Out of 11 crystals that contain gold, we want the one with a shear modulus of 38.8 GPa, give or take 0.6 GPa. Each candidate gets its own EAM run in LAMMPS. Each candidate has a known mean nearest-neighbour distance from earlier calculations. They are listed below.

```
candidate     structure  mean nearest-neighbour distance (Å)
AgAu3        Cu3Au type                                2.875
AgAu2PdPt2         Amm2                                2.774
Au3Pt5           I4/mmm                                2.864
Fe6AuPt          P4/mmm                                2.578
CoAu3        Cu3Au type                                2.798
Ag4Au              R-3m                                2.874
Fe2Ni2AuPt3        Pmm2                                2.577
Co3Au5             P4mm                                2.631
CuAu             P4/mmm                                2.708
Ag2Au3Pt5            P1                                2.758
ZrAu7Pt            Imm2                                2.870
```

Earlier results on crystals that contain gold tell us something. Mean nearest-neighbour distances and shear moduli mostly move in opposite directions there. A larger mean nearest-neighbour distance points to a lower shear modulus. That guides the search.

Let's begin with Fe6AuPt. We get 40.9 GPa. Above target. Next is CuAu, whose mean nearest-neighbour distance is larger, at 2.708 Å. We get 33.5 GPa. The straight line through the last two results hits the target near 2.615 Å in mean nearest-neighbour distance. Of the crystals left, Co3Au5 is nearest, with 2.631 Å. It comes out at 38.6 GPa. This crystal fits. The search ends here.